# A target maximum zone-centre phonon frequency without LO shift among crystals that contain samarium

The aim is to find which of 13 crystals that contain samarium has a maximum zone-centre phonon frequency without LO shift of 533.9 cm⁻¹ to within 20.0 cm⁻¹. Candidates are taken one at a time and calculated with MACE-MPA-0 in MACE 0.3.16.

For every candidate we already know the mean atomic mass, as listed below.

\begin{tabular}{lrr}
\hline
candidate & structure & mean atomic mass (u) \\
\hline
SmAuSi & P4/nmm & 125.14 \\
LaSmPt2Rh2 & Imm2 & 147.54 \\
SmYCuO4 & I4mm & 52.40 \\
SmNiPtSi2 & I4mm & 92.06 \\
SmBi & rock salt & 179.67 \\
SmCuBiO4 & I4mm & 69.55 \\
SmCd & CsCl type & 131.38 \\
SmS & rock salt & 91.21 \\
SmMn2Si2 & I4/mmm & 63.28 \\
SmH2 & fluorite & 50.79 \\
SmHfSi & I4/mmm & 118.98 \\
SmTiSO2 & P4/mmm & 52.46 \\
SmGa3Au & I-4m2 & 111.30 \\
\hline
\end{tabular}

In crystals that contain samarium, as earlier results show, the maximum zone-centre phonon frequency without LO shift mostly decreases as the mean atomic mass becomes higher. This served as our guide in the search.

The first candidate is SmH2, and its maximum zone-centre phonon frequency without LO shift comes out as 1079.0 cm⁻¹.

The result is above the target. We therefore pick SmCd, whose mean atomic mass is higher at 131.38 u, and obtain 100.2 cm⁻¹.

A straight-line estimate through the latest two results gives a mean atomic mass of about 95.67 u. Of the candidates not yet calculated, SmNiPtSi2 lies nearest, at 92.06 u, and yields 321.0 cm⁻¹.

A linear estimate from the last two results gives a mean atomic mass of about 54.15 u. The closest remaining candidate is SmTiSO2, at 52.46 u. It gives 419.3 cm⁻¹.

To bring the value up, we take SmYCuO4, which has a lower mean atomic mass (52.40 u). This gives 520.7 cm⁻¹.

This is within the tolerance of the target value, so this crystal is the one we wanted and no further candidates need to be checked.